The question is which of 10 crystals of three elements reaches a shear modulus of 106.06 GPa, with a tolerance of 6.00 GPa. PET-OMat-S calculations in UPET test one candidate at a time. The following values of volume per atom for the candidates come from earlier calculations.

| candidate | structure | volume per atom (Å³) |
|---|---|---|
| Al6Cu2Pt | P-3m1 | 16.6 |
| TaNb2P3 | P2/m | 16.5 |
| Ni2PtRu | R-3m | 12.9 |
| Hf3NbC4 | R-3m | 12.2 |
| YVAl6 | I4mm | 17.2 |
| TiTa7C8 | Pmmm | 11.1 |
| YSc6N7 | R-3m | 12.0 |
| Ti3SeS2 | P-6m2 | 15.7 |
| CuPSe | Pnma | 19.8 |
| AgAuI2 | R3m | 35.5 |

Within crystals of three elements, volume per atom and shear modulus mostly move in opposite directions in earlier results, with a larger volume per atom giving a lower shear modulus. This guides which candidate comes next. The first calculation, for TiTa7C8, gives 178.61 GPa. Since the value is too high, CuPSe follows, with its larger volume per atom of 19.8 Å³. The result is 27.46 GPa. By a straight line through the last two results, the target lies at a volume per atom of roughly 15.3 Å³. Next is Ti3SeS2 (15.7 Å³), with a result of 92.69 GPa. That is too low, so a crystal with a smaller volume per atom comes next: Ni2PtRu, with 12.9 Å³. It gives 104.93 GPa. It is therefore the crystal that was sought, and no further candidates need checking.